## Sheets that contain zirconium: finding a crystal by its ionisation energy

Here the target is an ionisation energy of 6.358 eV, within 0.050 eV. There are 11 sheets that contain zirconium to choose from. We work through them one at a time with PBE in VASP.

We start from known values. Earlier calculations give the mean nearest-neighbour distance listed here for each candidate.

```
candidate,mean nearest-neighbour distance (Å)
ZrHfSeS5,2.385
ZrHf3S8,2.552
Zr2PtSe2S4,2.486
Zr2Hf2Te3Se3S2,2.650
ZrHf2TeS5,2.579
ZrHfPtS6,2.467
ZrHf2TeSe4S,2.661
Zr3TeS5,2.609
Zr2Hf2Se5S3,2.606
ZrHf3Te4Se4,2.753
ZrSnS4,2.571
```

Earlier work on sheets that contain zirconium helps here. In those crystals, the ionisation energy mostly falls as the mean nearest-neighbour distance rises. So we pick candidates accordingly.

Our first choice is ZrHf2TeSe4S. The calculation gives 5.084 eV. The value falls short. We choose ZrHfPtS6 next, since its mean nearest-neighbour distance, 2.467 Å, is smaller. It gives 6.347 eV. The search ends here. This crystal is the one.